Which biaxial strain in the (001) plane gives MnFeCoPd (Amm2) the wanted volume per atom

The task was to set the biaxial strain in the (001) plane so that MnFeCoPd (Amm2) had a volume per atom of 12.75 Å³, within 0.05 Å³. Calculations with PBE in VASP 6.6.1 answered it. We could run the calculations at -3, -1.5, 0, +1.5 and +3 % and at no other settings.

A first run at 0 % came out at 13.26 Å³.

Stretching a crystal usually gives it more volume. The value so far was too high, so this fixed the side to search. We ran -3 % and obtained 12.77 Å³. This lay within the tolerance of the target, so we stopped.